I looked for a density of states near the Fermi level of 0.396 states/eV per atom, within 0.030 states/eV per atom, among 11 films that contain titanium. Each candidate was calculated in turn, using PBEsol in Quantum ESPRESSO 7.5. These are the mean nearest-neighbour distances from earlier calculations, one per candidate.

| candidate | crystal structure | film | mean nearest-neighbour distance (Å) |
|---|---|---|---|
| HfTiGe2(010) | Amm2 | 7.6 Å | 2.66 |
| Ti4C3N(11-20) | R-3m | 4.5 Å | 2.09 |
| HfTi3B2C2(100) | – | 9 Å, Hf at the surface | 2.02 |
| TiAlRu2(110) | – | 9 Å, Al at the surface | 2.55 |
| Ti2CuAg(110) | P4mm | 6.7 Å | 2.61 |
| TiCu2AgW(110) | I4mm | 7.7 Å | 2.58 |
| Ti2VCN2(010) | Immm | 8.3 Å | 2.00 |
| Ti4Al2CN(10-10) | P-3m1 | 10.4 Å | 2.22 |
| Ti9InSn2(0001) | – | 7 Å, Sn at the surface | 2.84 |
| Ti4CN(100) | I-4m2 | 8.3 Å | 2.03 |
| TiSi2(001) | Cmcm | 7.1 Å | 2.45 |

Earlier results help here. For films that contain titanium, those with a larger mean nearest-neighbour distance mostly show a higher density of states near the Fermi level. So the mean nearest-neighbour distance guides the search. Ti4Al2CN(10-10) came first, with a result of 0.712 states/eV per atom. The value was too high, so the next candidate needed a smaller mean nearest-neighbour distance. Ti2VCN2(010) has 2.00 Å. Its result was 0.382 states/eV per atom. This one fits, so I stopped here.